## Search for a target ionisation energy among films that contain oxygen

Calculations with LDA in GPAW, carried out for one candidate at a time, are used to find which of 11 films that contain oxygen has an ionisation energy of 4.7 eV within 0.1 eV. Before these calculations, the structures had been relaxed using HSE06. The band gap of every candidate is known from earlier calculations and is given in the following table.

```
candidate        crystal structure    film  band gap (eV)
ZnMoO4(001)                   P2/c   9.7 Å          2.889
NbGaO4(001)                   P2/c  12.4 Å          2.651
Ba3ZnN2O(110)               P4/mmm  14.4 Å          0.233
CaAl2O4(010)                P2_1/m   9.4 Å          4.032
Sr2SnO4(110)                  Cmce  13.0 Å          2.371
TeO2(100)               P2_12_12_1  10.7 Å          2.732
MgVO3(110)                    Cmcm   9.3 Å          0.302
SrGeTeO6(11-20)               P312   5.1 Å          2.132
Li2O(311)             antifluorite   9.7 Å          2.751
AlWO4(110)                    C2/m  14.5 Å          0.722
GaSiO3(10-11)                P-31m  10.1 Å          3.113
```

Earlier results for films that contain oxygen show that those with a larger band gap mostly have a higher ionisation energy. This trend guides the choice of candidates.

The search begins with ZnMoO4(001), whose ionisation energy comes out as 8.1 eV. As the result exceeds the target, the next candidate has a smaller band gap. This is Ba3ZnN2O(110), at 0.233 eV, which gives 2.7 eV. The value lies below the target. The search therefore moves to SrGeTeO6(11-20), with a larger band gap of 2.132 eV, and obtains 6.2 eV. A result above the target calls for a crystal with a smaller band gap. The next candidate, AlWO4(110) (0.722 eV), gives 5.7 eV. Since the result is too high, MgVO3(110) is chosen next for its smaller band gap (0.302 eV). Its calculation yields 4.1 eV. The search ended without a match. The results so far and the rule that guided the search place the wanted crystal at a band gap between 0.302 eV and 0.722 eV, but none of the untried candidates lies in that range. The closest result was that of MgVO3(110), at 4.1 eV.